To find the biaxial strain in the (001) plane that gives TiNiSi (Pnma) an in-plane stress of 6.29 GPa (within 0.70 GPa), we ran a series of PBEsol calculations in the unnamed plane-wave code. Only the settings -2, -1, +1 and +2 % can be used here, so any value in between has to be judged from these runs.

Starting at +1 %, we obtain 3.33 GPa. The current value is too low, and more stretching needs more tensile stress. This points to +2 % as the next setting. The run gives 6.39 GPa. This is acceptably close to the target of 6.29 GPa, so the search is complete.